### Tuning the birefringence of Cs2AgSbCl6 (Fm-3m) by biaxial strain in the (001) plane

Which biaxial strain in the (001) plane gives Cs2AgSbCl6 (Fm-3m) a birefringence of -0.0238 within 0.0100? Calculations with PBEsol in VASP answer this. Calculations are available only at -1.5, 0, +1.5 and +3 %.

A first calculation at +1.5 % returns 0.0526. The value is too high, but a single point gives no direction. At -1.5 % the result is -0.0584.

A straight line through the two latest results crosses the target at roughly -0.6 %. With 0 % as the nearest available setting, the run gives 0.0000. Between the neighbouring settings -1.5 % and 0 %, the result crosses -0.0238, but neither setting lands within the tolerance. The nearest result is 0.0000, at 0 %. Interpolating linearly between the two gives about -0.6 % for the target.